# Search over biaxial strain in the (001) plane for a target mean nearest-neighbour distance in MnIn4FeO8 (F-43m)

At which biaxial strain in the (001) plane does the mean nearest-neighbour distance of MnIn4FeO8 (F-43m) come to 2.150 Å, within 0.001 Å? We answer this with calculations using MACE-MPA-0 in MACE. The setup permits runs at -1, 0, +1 and +2 %. No intermediate or further settings enter the calculation.

At 0 %, the first calculation yields 2.145 Å.

So far the value is too low. We know that stretching a crystal usually moves its atoms apart. The next run therefore uses +1 % and returns 2.150 Å.

The result meets the target of 2.150 Å within the tolerance, so the search stops here.